Searching crystals of two elements for a given density

Here is the search for a density of 3.05 g/cm³, within 0.20 g/cm³, among 10 crystals of two elements. Each candidate was calculated in turn with PBEsol in the unnamed code.

Here are the known values of the mean atomic mass for all the candidates.

| candidate | structure | mean atomic mass (u) |
|---|---|---|
| Si3P4 | Fd-3m | 30 |
| Si3N4 | P6_3/m | 20 |
| Cd3Se4 | C2/m | 93 |
| LaN | wurtzite | 76 |
| NiAs | P6_3/mmc | 67 |
| FeNi7 | C2/m | 58 |
| LiAg3 | Cu3Au type | 83 |
| MoGe | WC type | 84 |
| ZrCu | R-3m | 77 |
| CuS | NiAs type | 48 |

For crystals of two elements, previous results suggest that the mean atomic mass and the density mostly rise together. Candidates with a higher mean atomic mass should therefore have a higher density, and I chose on that basis. First up was LaN, with a result of 5.96 g/cm³. That is too high, so the next candidate needed a lower mean atomic mass: CuS, with 48 u. It gave 5.59 g/cm³. With the result too high, Si3N4 came next because of its lower mean atomic mass (20 u). It gave 3.18 g/cm³. That matches the target of 3.05 g/cm³, so the search among the crystals ended here after three runs.